Screening phosphorus-doped crystals by their substitution energy

In this example we search among 12 phosphorus-doped crystals. The goal is a substitution energy of 7.0 eV, within 0.1 eV. We run r2SCAN+D3(BJ) calculations in the unnamed plane-wave code, one candidate after another.

The next table shows one known value per candidate. It is the change in volume per atom, taken from earlier calculations.

```
candidate   crystal structure                     defect  change in volume (%)
Mo4TeSe4S3                 Pm  P-doped, cell of 24 atoms                  −1.4
GaInN2                     Cm  P-doped, cell of 36 atoms                   3.3
NbWSeS3                    Cm  P-doped, cell of 24 atoms                  −0.6
HfTa2C3                I4/mmm  P-doped, cell of 30 atoms                   2.9
MoSeS                   P-6m2  P-doped, cell of 24 atoms                  −1.3
VMo3Te8                    Pm  P-doped, cell of 24 atoms                  −1.6
In2SeS                    R3m  P-doped, cell of 32 atoms                  −0.4
TiTaMo2S8                Pmm2  P-doped, cell of 48 atoms                   0.8
W3MoTe4S4                  Pm  P-doped, cell of 24 atoms                  −1.4
InGaZnO4                  R3m  P-doped, cell of 28 atoms                   5.0
Hf2TiTaSe8               C2/m  P-doped, cell of 36 atoms                  −0.2
Zr3TiTe7Se               P3m1  P-doped, cell of 36 atoms                  −1.5
```

For phosphorus-doped crystals, a larger change in volume per atom mostly goes with a higher substitution energy. Earlier results show this. It helps us pick the next candidate. Let us begin with P-doped GaInN2. Its substitution energy is 1.6 eV. This falls short of the target. Next we look for a larger change in volume per atom. We take P-doped InGaZnO4, whose change in volume per atom is 5.0 %. It yields 7.0 eV. So this crystal matches the target of 7.0 eV. We can stop the search now.